# Finding the biaxial strain in its plane at which AlCl3 (single layer) reaches a chosen minimum direct gap

For AlCl3 (single layer), the question is what biaxial strain in its plane gives a minimum direct gap of 9.14 eV, within 0.01 eV. Runs at different settings were calculated in GPAW with GLLB-SC. A separate method, r2SCAN, was used to relax the crystal structures before these calculations were made. It should be kept in mind that runs are possible only at -2, -1, 0, +1 and +2 %.

The search starts at 0 %, where the result is 9.21 eV. Because the result is too high and the direction is not yet known, a second run is made at +1 %. This gives 9.24 eV. From the last two runs, a straight line would reach the target near −2.3 %. Since the nearest available setting is −2 %, the next run uses it and gives 9.11 eV. The last two results suggest, using a straight line, that the target lies at about −1.3 %. The run at −1 %, the nearest available setting, gives 9.16 eV. Between −2 % and −1 % there are no further settings to try, and the target of 9.14 eV lies between their results without either being within the tolerance. The closest result is 9.16 eV, obtained with −1 %. A straight line between the two points crosses the target at about −1.4 %.

The table below lists all the runs described above, in the order in which they were made.

| strain (%) | minimum direct gap (eV) |
|---|---|
| 0 | 9.21 |
| 1 | 9.24 |
| −2 | 9.11 |
| −1 | 9.16 |